Pressure needed for the target lattice parameter a of BN (zinc blende)

The task is to find the pressure giving BN (zinc blende) a lattice parameter a of 3.601 Å, to within 0.001 Å. Runs are done with MS2 in GPAW 26.7.0. At present, runs can be done only at 0, 1.5, 3 and 6 GPa.

The first run, at 6 GPa, gives 3.583 Å. It is known that pressure usually shortens the lattice parameters. With the value too low, the next setting is 3 GPa, and it gives 3.592 Å.

A straight line through the last two results meets the target at about 0.0 GPa, so we run at the nearest available setting, 0 GPa, and get 3.601 Å. This is within tolerance of the target, so the search ends.